Setting the strain along [010] under uniaxial stress to reach a target minimum direct gap in ZrSe3 (P2_1/m)

Using rVV10 in VASP, we searched for the strain along [010] under uniaxial stress at which ZrSe3 (P2_1/m) has a minimum direct gap of 0.551 eV, within 0.010 eV. The structures used here had been relaxed with r2SCAN+D3(BJ). Only -1, 0, +1 and +2 % are available as settings for the runs.

A first calculation at +1 % yields 0.713 eV. The value is too high, and one run does not show which way to go. A run at +2 % gives 0.784 eV. A straight line through the last two runs reaches the target at about -1.3 %. The nearest available setting is -1 %, which gives 0.548 eV. The result is close enough to 0.551 eV, so no further runs were needed.